This entry searches 10 crystals that contain calcium for a shear modulus of 38 GPa, allowing a deviation of 2 GPa. Each candidate is calculated separately with PET-OMat-S in UPET.

For each of the candidates, the mean nearest-neighbour distance is already known from previous calculations and is shown below.

```
candidate            mean nearest-neighbour distance (Å)
Ca3Ag2AuSb2P (Pm)                                  2.850
Sr3CaLiGaAs4 (Cm)                                  2.748
CaSnS2 (Cmmm)                                      2.893
Ca2ZrPtO6 (C2/m)                                   2.124
CaGe2 (I4/mmm)                                     2.880
Ca3Ag3SbAs2 (P-62m)                                2.901
SrCaLiPt (Cm)                                      2.824
CaAg3 (Cu3Au type)                                 3.115
Ca2VPtO6 (C2/m)                                    2.064
Ca2LaFeO6 (R-3)                                    2.052
```

The choice follows a trend seen in earlier results for crystals that contain calcium, in which a larger mean nearest-neighbour distance mostly goes with a lower shear modulus.

For CaGe2, the first candidate, the calculation yields 11 GPa. Since the value is too low, Ca2ZrPtO6 is calculated next, its mean nearest-neighbour distance (2.124 Å) being smaller. The result is 64 GPa. Being too high, this result points to a crystal with a larger mean nearest-neighbour distance. The choice falls on SrCaLiPt (2.824 Å), which yields 13 GPa. This is too low, so a crystal with a smaller mean nearest-neighbour distance is taken next: Sr3CaLiGaAs4, whose mean nearest-neighbour distance is 2.748 Å. It gives 22 GPa. The search is concluded with a negative result. According to the results so far and the rule applied, the mean nearest-neighbour distance of the sought crystal ought to lie in the interval from 2.124 Å to 2.748 Å. Every untried candidate lies outside it. The closest value recorded is 22 GPa, for Sr3CaLiGaAs4.